Tuning the volume per atom of Y3BiSe2O4 (Amm2) by biaxial strain in the (010) plane

Aim: to find the biaxial strain in the (010) plane at which the volume per atom of Y3BiSe2O4 (Amm2) reaches 17.36 Å³, within 0.03 Å³. Method: r2SCAN+rVV10 calculations in VASP 6.6.1. Calculations can be carried out at the following settings only: -1, -0.5, 0, +0.5 and +1 %.

Run 1, at 0 %, gives 17.60 Å³. The current result is too high. It is known that stretching a crystal usually gives it more volume, so the search moves to -0.5 %, where the value is 17.48 Å³. Estimate (straight line through the last two runs): about -1.00 %. Next run at -1 %, nearest available. Result: 17.35 Å³. With this result inside the tolerance, the search is concluded.